# Screening of crystals of space group P3m1 that contain sulfur for bulk modulus

Which of 12 crystals of space group P3m1 that contain sulfur has a bulk modulus of 45.0 GPa, within 1.0 GPa? To answer this, the bulk modulus is calculated for one candidate at a time with PET-OMAD-S in UPET 0.3.1.

Earlier calculations give the mean nearest-neighbour distance of each candidate, as listed below.

\begin{tabular}{lr}
\hline
candidate & mean nearest-neighbour distance (Å) \\
\hline
Zn2Hg2SeS3 & 2.42 \\
MgHg2SeS2 & 2.51 \\
MgCd2SeS2 & 2.50 \\
MgZnCdS3 & 2.40 \\
Zn3Be3Se5S & 2.28 \\
MgZn2SeS2 & 2.37 \\
CdHg5Te3S3 & 2.63 \\
Zn2HgS3 & 2.35 \\
Be3CdSe2S2 & 2.17 \\
Cd4Hg2Se5S & 2.61 \\
Cd6Te3Se2S & 2.66 \\
MgZnSeS & 2.42 \\
\hline
\end{tabular}

Guided by earlier results for crystals of space group P3m1 that contain sulfur, in which a larger mean nearest-neighbour distance mostly came with a lower bulk modulus, the search picks its candidates accordingly.

As a starting point, MgZnSeS is calculated, giving a bulk modulus of 57.5 GPa. The value is above the target. Moving to a larger mean nearest-neighbour distance, the search turns to CdHg5Te3S3 (2.63 Å), which gives 46.4 GPa. A linear estimate puts the target at a mean nearest-neighbour distance of about 2.66 Å. Of the remaining crystals, Cd6Te3Se2S is nearest, at 2.66 Å, and it yields 45.4 GPa. This crystal is therefore the one sought, and the search ends.